# Choosing from crystals of space group Pmn2_1 on the basis of Debye temperature

Which of 13 crystals of space group Pmn2_1 has a Debye temperature of 366.1 K, within 10.0 K? The Debye temperature is calculated for one candidate at a time with MACE-MPA-0 in MACE.

The volume per atom of each candidate is known from earlier calculations and is listed below.

| candidate | volume per atom (Å³) |
|---|---|
| AlGaPN | 15.59 |
| Ti2CoAuGe2 | 15.37 |
| HfNb2MnP2 | 15.12 |
| CoIrSiGe | 14.00 |
| In2TeSe | 31.76 |
| CdBi2O6 | 14.95 |
| CoPtSiGe | 14.29 |
| FeNiSi2 | 11.80 |
| CuAg2Sn | 17.78 |
| PdPtSiGe | 15.79 |
| VCoAs2 | 14.67 |
| Zr2SiPb | 21.43 |
| NiPtSiGe | 14.63 |

The choice is guided by earlier results for crystals of space group Pmn2_1, in which a larger volume per atom is mostly accompanied by a lower Debye temperature.

CuAg2Sn is taken first. Its Debye temperature is 177.8 K. With the result below the target, FeNiSi2 follows, having a volume per atom of 11.80 Å³, which is smaller. Its result is 603.3 K. From the last two results, a linear estimate suggests a volume per atom of about 15.13 Å³. The remaining candidate nearest to this is HfNb2MnP2 (15.12 Å³), giving 364.1 K. The result falls within the tolerance of the target, so this is the crystal being sought.